The aim is to identify, among 10 crystals that contain palladium, a crystal with a Debye temperature of 476 K within 9 K, calculating the Debye temperature of one candidate after another with MACE-MPA-0 in MACE 0.3.16. Earlier calculations give the mean nearest-neighbour distance of each candidate, as listed in the table below.

| candidate | structure | mean nearest-neighbour distance (Å) |
|---|---|---|
| CoPd3Si8 | Pmmm | 2.399 |
| Pd2PtIrSi2Ge2 | Pm | 2.458 |
| Ni4Pd | R-3m | 2.491 |
| Ga3In5Pd4 | P-43m | 2.720 |
| LaInPd | P-62m | 2.983 |
| NiCuPdSn | Pmmm | 2.681 |
| Ni2Pd3PtSi3 | Amm2 | 2.378 |
| Ni2PdPt | R3m | 2.540 |
| YPdBi | half-Heusler | 2.915 |
| FePdSi2 | P2_1 | 2.350 |

For crystals that contain palladium, earlier calculations indicate that where the mean nearest-neighbour distance is larger, the Debye temperature is mostly lower. This trend steers the search. First to be calculated is YPdBi, which comes out at 212 K. To bring the result up, a crystal with a smaller mean nearest-neighbour distance is needed, and FePdSi2, with a mean nearest-neighbour distance of 2.350 Å, gives 478 K. With this the result falls inside the tolerance, which identifies the crystal that was looked for.